**Matching a required maximum zone-centre phonon frequency without LO shift within a set of crystals with the hcp structure**

The aim is to find, among 16 crystals with the hcp structure, one with a maximum zone-centre phonon frequency without LO shift of 299.84 cm⁻¹ to within 10.00 cm⁻¹. I compute the maximum zone-centre phonon frequency without LO shift for one candidate at a time using PET-OMAD-S in UPET.

The volume per atom of each candidate is known from earlier calculations and is listed in the table below.

| candidate | volume per atom (Å³) |
|---|---|
| Li | 20.3 |
| Ir | 14.0 |
| Rh | 13.5 |
| Pd | 14.6 |
| Y | 31.3 |
| Nb | 18.1 |
| Fe | 9.8 |
| Pt | 15.1 |
| Al | 16.3 |
| Cs | 115.5 |
| Ru | 13.3 |
| Ba | 58.3 |
| Ta | 18.1 |
| Mg | 22.4 |
| Be | 7.8 |
| Ag | 16.6 |

Earlier results for crystals with the hcp structure show that those with a larger volume per atom mostly have a lower maximum zone-centre phonon frequency without LO shift. I use this trend to guide the choice of the next candidate. I begin with Be and find a maximum zone-centre phonon frequency without LO shift of 701.32 cm⁻¹. The value lies above the target, so I select Cs, with a larger volume per atom of 115.5 Å³. I find 58.70 cm⁻¹. Too low. A crystal with a smaller volume per atom comes next, namely Ba at 58.3 Å³, which gives 67.82 cm⁻¹. With the result below the target, I move to Pt, whose volume per atom of 15.1 Å³ is smaller. The calculation gives 180.47 cm⁻¹. The result falls short of the target. I therefore choose Fe, whose volume per atom is smaller at 9.8 Å³, and obtain 296.67 cm⁻¹. This crystal matches the target of 299.84 cm⁻¹ within the tolerance, so it is the one I was looking for. The search took five runs.